**Matching a target exciton binding energy within crystals that contain germanium**

Using HSE06+BSE in VASP 6.6.1, I calculate the exciton binding energy of one candidate at a time, looking among 11 crystals that contain germanium for a value of 0.945 eV within 0.020 eV. All calculations start from structures relaxed with r2SCAN. For each candidate, the refractive index at 589 nm with excitons is already known from earlier calculations:

| candidate | structure | refractive index at 589 nm, with excitons |
|---|---|---|
| SrGa2Ge2O8 | P-3 | 1.771 |
| SrAl2Ge2O8 | P-3 | 1.701 |
| Zr2SiGeO8 | I-4 | 2.150 |
| Ba2GeO4 | I4/mmm | 2.118 |
| SrAlGaGe2O8 | P3 | 1.736 |
| ZrGeO4 | I4_1/a | 2.190 |
| GeO2 | P4_12_12 | 1.762 |
| HfGeO4 | I4_1/a | 2.107 |
| Sc2Ge2O7 | C2/m | 1.958 |
| Zr2TiGeO8 | I-4 | 2.315 |
| Zr2GeSnO8 | I-4 | 2.223 |

Within crystals that contain germanium, earlier results link a higher refractive index at 589 nm with excitons to a smaller exciton binding energy in most cases. I let this steer the search.

The search begins with Zr2TiGeO8, with an exciton binding energy of 0.707 eV. Too low. I pick Sc2Ge2O7, with a lower refractive index at 589 nm with excitons of 1.958, and get 0.882 eV. From a straight line through the two latest results, the target lies near a refractive index at 589 nm with excitons of 1.829. SrGa2Ge2O8, with 1.771, is closest and gives 0.753 eV. Contrary to the rule of thumb, the result for SrGa2Ge2O8 drifted away from the target. The refractive index at 589 nm with excitons is not the only factor. Since the value falls short, I move to a lower refractive index at 589 nm with excitons and choose SrAlGaGe2O8 (1.736). The result is 0.844 eV. Since the value falls short, I move to a lower refractive index at 589 nm with excitons and choose SrAl2Ge2O8 (1.701). The result is 0.940 eV. This crystal meets the target, which ends the search after five runs.